### Finding a wanted minimum direct gap among crystals that contain cadmium

The aim is to find, among 10 crystals that contain cadmium, a crystal whose minimum direct gap is 2.062 eV within 0.080 eV. We use HSE06 in VASP 6.6.1 and calculate one candidate at a time. Structure relaxation had been done separately, with PBEsol.

The mean atomic mass is already known for every candidate and is listed below.

| candidate | structure | mean atomic mass (u) |
|---|---|---|
| ZnCd3TeSe3 | P3m1 | 95.89 |
| Zn3CdSe2S2 | Cmm2 | 66.33 |
| ZnCd2Te3 | I-4m2 | 112.17 |
| K2CdHgCl6 | P4/mmm | 60.39 |
| V2CdO6 | C2/m | 34.48 |
| CdPb3S4 | R-3m | 107.78 |
| BeCdSeS | R3m | 58.11 |
| Cd3Hg3Se5S | P3m1 | 113.83 |
| MgCdCu4Si2Se8 | Pm | 67.43 |
| Cd2TeSe | P3m1 | 107.85 |

Earlier work on crystals that contain cadmium shows that their minimum direct gaps mostly fall as their mean atomic masses grow, so the mean atomic mass of a candidate is a fair guide to its minimum direct gap.

Our first choice is Cd2TeSe, with a result of 1.148 eV.

That falls short. A crystal with a lower mean atomic mass is next, namely MgCdCu4Si2Se8 at 67.43 u, giving 1.837 eV.

From the last two results, a linear estimate suggests a mean atomic mass of about 54.23 u. We take BeCdSeS, the nearest remaining crystal at 58.11 u, and get 2.114 eV.

This crystal meets the target of 2.062 eV, so the search stops after three runs.